## CdSiP2 (I-42d): the share of Si replaced by B needed for a wanted maximum gap near the Fermi level

At which share of Si replaced by B does the maximum gap near the Fermi level of CdSiP2 (I-42d) reach 1.847 eV, within 0.010 eV? I answer this with HSE06 calculations in VASP. I used structures that had already been relaxed with r2SCAN. Runs are available at 0, 6.25, 10 and 25 % and at no other settings.

At 25 %, the result is 1.679 eV. My first run used the setting at one end of the range, and its result came out too low. That leaves only settings on one side, so I ran 6.25 % next, which gives 1.881 eV. A linear estimate from the two latest runs gives about 9.4 %. The closest setting I can use is 10 %. It gives 1.847 eV. This result lies within the tolerance of the target, and I stop after three runs.

Table of runs, in order of execution:

| share replaced (%) | max. gap near the Fermi level (eV) |
|---|---|
| 25 | 1.679 |
| 6.25 | 1.881 |
| 10 | 1.847 |